### Search among crystals that contain bismuth for a target formation energy

Task: find which of 14 crystals that contain bismuth has a formation energy of −0.6980 eV/atom, within 0.0800 eV/atom. The formation energy is calculated for one candidate at a time with PBEsol in the unnamed plane-wave code.

The known mean atomic mass of each candidate is listed below.

| candidate | structure | mean atomic mass (u) |
|---|---|---|
| Bi2Se | P-3m1 | 166 |
| BiPO4 | Cmmm | 51 |
| InBiF4 | Cmmm | 67 |
| Cd2Ag3BiO6 | C2/m | 71 |
| BiSbP2O8 | Pm | 43 |
| BiVO4 | I4_1/a | 54 |
| ScGeBiTe4 | Cccm | 120 |
| AlBiO3 | cubic perovskite | 57 |
| AlGaBi2 | I-42d | 129 |
| TlBiO3 | Pbcm | 92 |
| ZrZn4Bi2As2 | P4/mmm | 102 |
| Bi4IBr3O4 | Pm | 106 |
| TiNiBi2Te6 | R3 | 129 |
| Ca6PbBiN2 | Fm-3m | 68 |

Guiding rule, from earlier results for crystals that contain bismuth: the mean atomic mass and the formation energy mostly rise together, so a higher mean atomic mass points to a higher formation energy. First candidate: AlGaBi2. Calculated formation energy: 0.0830 eV/atom. This is too high, so a crystal with a lower mean atomic mass is next: ZrZn4Bi2As2, with 102 u. It gives −0.0340 eV/atom. The result is too high. Ca6PbBiN2, with a lower mean atomic mass (68 u), follows and gives −0.9688 eV/atom. A straight line through the two latest points meets the target near a mean atomic mass of 78 u, so Cd2Ag3BiO6 (71 u) is chosen. Result: −0.6900 eV/atom. The value agrees with −0.6980 eV/atom within tolerance, which identifies this crystal as the one being searched for.